**Finding the share of Si replaced by Na that gives SiO2 (rutile) a chosen lattice parameter c**

We look for the share of Si replaced by Na that brings the lattice parameter c of SiO2 (rutile) to 2.784 Å within 0.010 Å, using r2SCAN in the unnamed code. The set of possible settings consists of 0, 6.25, 12.5 and 25 % and nothing in between.

The search begins at 12.5 %, which gives 2.753 Å. Since the value is too low and the direction unknown, we add a run at 6.25 %. It returns 2.698 Å.

We reverse direction and run at 25 %, which gives 2.809 Å. The search ends without a match. Settings 12.5 % and 25 % lie next to each other and enclose the target 2.784 Å, yet both miss the tolerance. We report 25 % as the closest, at 2.809 Å, and estimate by linear interpolation that the target corresponds to about 19.4 %.